## Which of the crystals that contain nickel has the mean nearest-neighbour distance we are after?

Here the goal is a mean nearest-neighbour distance of 2.5680 Å, to within 0.0100 Å, and the candidates are 10 crystals that contain nickel. Using SevenNet-0 in SevenNet, we calculate them one at a time. The table below gives the mean atomic mass, which is known for all candidates:

```
candidate       structure  mean atomic mass (u)
Ni5Au3             I4/mmm                 110.5
Ni4Pt4Si7Ge            Pm                  80.3
GaNi2Bi            Pmn2_1                  99.0
Al2NiCu2Ag           P4mm                  57.9
Fe2Co2Ni              R3m                  57.6
Al5NiCu2Rh2          C2/m                  52.7
Ta2Ni        antifluorite                 140.2
Co2Ni3Si10         I4/mmm                  38.3
NiMo3          Cu3Au type                  86.6
NiGeAs       half-Heusler                  68.7
```

Past results for crystals that contain nickel point the way, since a higher mean atomic mass in these crystals has mostly come with a larger mean nearest-neighbour distance. Ni4Pt4Si7Ge goes first, and its mean nearest-neighbour distance comes out at 2.3648 Å. The result is below the target, so we turn to a crystal with a higher mean atomic mass, namely Ta2Ni (140.2 u), which gives 2.5666 Å. With this result, the search is over: this is the crystal we wanted, found after two runs.